The aim here is to find the pressure at which the density of CaTiO3 (cubic perovskite) equals 4.083 g/cm³ to within 0.010 g/cm³. The calculations use r2SCAN as implemented in VASP. Calculations are available only at 0, 4, 8, 12 and 16 GPa.

The search starts at 0 GPa, where the result is 3.930 g/cm³. So far the value is too low. It is known that pressure raises the density. The next run accordingly used 8 GPa and obtained 4.082 g/cm³. This satisfies the tolerance around the target 4.083 g/cm³, and the search concludes after two runs.